Which pressure gives NbN (WC type) a lattice parameter a of 2.9348 Å? We accept results within 0.0020 Å. The calculations use Quantum ESPRESSO with PBEsol. The available settings are 0, 3, 6, 9 and 12 GPa. Runs at any other setting are not possible.

We start at 12 GPa. The result is 2.9007 Å. From physics we know that pressure usually shortens the lattice parameters. The current value is too low, so we move to 6 GPa. The result is 2.9173 Å. We draw a straight line through the last two results. It meets the target near -0.3 GPa. We run at 0 GPa, the closest setting, and get 2.9353 Å. The result lies within the tolerance of the target value. We stop.